# Search over pressure for a set mean nearest-neighbour distance in LiZnSb (P6_3mc)

The aim is to find the pressure at which the mean nearest-neighbour distance of LiZnSb (P6_3mc) reaches 2.636 Å, to within 0.004 Å. Calculations with r2SCAN+rVV10 in VASP 6.6.1 are used for this. Only the following settings can be calculated: 0, 1.5, 3 and 6 GPa.

The first run, at 3 GPa, gives 2.680 Å. With the result too high and given that pressure usually brings the atoms closer together, the search moves to 6 GPa: 2.639 Å. This is within the tolerance, so the search ends.